The question for this part of the work was at what biaxial strain in the (100) plane the strain normal to the plane of Co2AuSn (P4/mmm) comes to −1.043 %, within 0.200 %. We answered it with LDA calculations in VASP. Only the settings -2, -1, +1 and +2 % were available for runs, and no values between them have been computed.

Our starting point was −2 %, where the calculation gave 1.932 %. Since a crystal that is stretched in a plane usually gets thinner across it, and the value found so far was too high, the search shifted to +1 %, where the result was −0.940 %. This brought the search to an end after two runs: the setting +1 % gives −0.940 %, as close to −1.043 % as required.